Using PBE in VASP, we calculate the mean nearest-neighbour distance of 10 crystals that contain tellurium one at a time until one reaches 3.128 Å, within 0.030 Å. The mean atomic mass is known for all candidates. The table collects it.

| candidate | structure | mean atomic mass (u) |
|---|---|---|
| GaInTeSe | P4/mmm | 97.78 |
| Y4As2Te3 | P-43m | 98.70 |
| Sn4Te2SeS | Pmm2 | 105.13 |
| Zn4TeSe2S | Pmm2 | 72.39 |
| MoTeO6 | Cmcm | 39.94 |
| ZnCd3Te3Se | R3m | 108.05 |
| Pb2TeSe | R-3m | 155.24 |
| Bi4Te3 | R-3m | 174.10 |
| AlAgTe2 | R3m | 97.51 |
| Cd2TeS | Cm | 96.12 |

The choice follows a trend seen in earlier results for crystals that contain tellurium. Those with a higher mean atomic mass mostly have a larger mean nearest-neighbour distance.

The first candidate is Cd2TeS. It gives 2.658 Å.

We need a higher value, so we choose Bi4Te3, with a higher mean atomic mass of 174.10 u. Its result is 3.130 Å.

This is the crystal we are looking for, so the search stops here.